The question is at which share of Al replaced by Ga the lattice parameter a of YAl2N3 (Cmc2_1) reaches 10.1191 Å, within 0.0060 Å. This can be answered with calculations using PBEsol in VASP 6.6.1. Only the following settings can be run: 0, 25, 50, 75 and 100 %.

The first calculation is at 75 % and yields 10.2123 Å. Since the result is too high and a single run cannot tell the direction, I checked 50 % as well. The result there is 10.1822 Å.

Still short of the target, though moving the right way, so I continued to 25 %, which gives 10.1485 Å. From a straight line through the two most recent results, the target should be at about 3 %. The run at 0 %, as close as possible to that, gives 10.1187 Å. This result is close enough to 10.1191 Å, and the search ends after four runs.